The biaxial strain in the (100) plane at which the volume per atom of ZnBeTeSe (Pmm2) reaches 23.2 Å³, within 0.1 Å³, is sought here by calculations with PBE+D3(BJ) in VASP. The settings considered here are restricted to 0, +1.2, +2.4 and +3.6 %.

At +3.6 %, a value of 23.7 Å³ is obtained.

It is known that stretching a crystal usually gives it more volume. With the current value too high, the calculation was therefore repeated at +2.4 %, which yielded 23.2 Å³. This lies within the tolerance, and the search was concluded after two runs.